# Which of the crystals of space group P6_3/mmc has the wanted volume per atom

Among 15 crystals of space group P6_3/mmc, I looked for one with a volume per atom of 23.54 Å³, within 0.80 Å³. I calculated the volume per atom with PBE in GPAW, one candidate at a time. Here are the candidates with their mean atomic mass, which I had before the search.

```
candidate  mean atomic mass (u)
CsZrCl3                      66
YAlO3                        33
GaInSe3                      84
AlW3C2                      100
Ti2AlC                       34
Pt                          195
LiHgSn                      109
VB2                          24
SrAuBi                      165
Li2MgPb                      61
Ni2Si                        48
Ti3AlC2                      32
Nb2SnC                       79
NaCuSn                       68
NbC                          52
```

For crystals of space group P6_3/mmc, the earlier data suggest a pattern: the mean atomic mass and the volume per atom mostly rise together. So when I needed a larger volume per atom, I looked at candidates with a higher mean atomic mass.

1. The first candidate was Ni2Si. Its volume per atom came out as 11.04 Å³.
2. The value lies below the target, so I went on to LiHgSn, whose mean atomic mass is higher (109 u). It gave 23.39 Å³.

That matches the target of 23.54 Å³ within the tolerance, which makes this crystal the one sought. The search took two runs.